The question was at which shear strain between [110] and [001] the mean nearest-neighbour distance of AlAs (zinc blende) reaches 2.400 Å, to within 0.001 Å. I've tried to answer it with GFN1-xTB calculations in tblite. The calculations can only be run at 0, +2.25, +4.5 and +6.75 %.

A first calculation at 0 % came out at 2.416 Å. The first run used a setting at one end of the range, and its result was too high. That leaves only the settings on one side, so I tried +4.5 % next, which gave 2.400 Å. That falls within the tolerance, so no further runs were needed.